# Finding the pressure at which MgZnGeSnO6 (R3) reaches a target lattice parameter a

Target: a lattice parameter a of 5.131 Å ± 0.003 Å for MgZnGeSnO6 (R3). Runs with PBEsol in VASP vary the pressure until the target is met. Runs are possible only at 0, 2, 4 and 6 GPa.

The first try uses 0 GPa and yields 5.153 Å. With the value too high, the search turns to 4 GPa, because pressure usually shortens the lattice parameters. The run gives 5.122 Å. A straight line through the last two runs reaches the target near 2.8 GPa. The nearest available setting is 2 GPa, which gives 5.137 Å. 2 GPa and 4 GPa sit next to each other in the list of settings. Their results enclose 5.131 Å, but each misses it by more than the tolerance. The search stops here with 2 GPa as the closest, at 5.137 Å. A straight line between the two points crosses the target near 2.8 GPa.